The aim is to find the pressure at which Al (fcc) has a shear modulus of 47.21 GPa, to within 2.00 GPa. Calculations were carried out with PBE in VASP. The available settings are limited to 0, 2.5, 5 and 10 GPa.

Starting at 0 GPa, the calculation returns 32.40 GPa. The value from the first run, taken at an end of the range, was too low. Since the search cannot go further in that direction, it proceeds to 2.5 GPa, where the value is 37.47 GPa.

A linear estimate from the last two results places the target near 7.3 GPa, so the next run is made at 5 GPa, yielding 42.44 GPa. The previous step approached the target without reaching it. A run further along, at 10 GPa, gives 52.26 GPa. Neither 5 GPa nor 10 GPa, the two neighbouring settings whose results enclose 47.21 GPa, comes within the tolerance. The nearer result belongs to 5 GPa and amounts to 42.44 GPa. A linear estimate between the two points gives about 7.4 GPa for the target.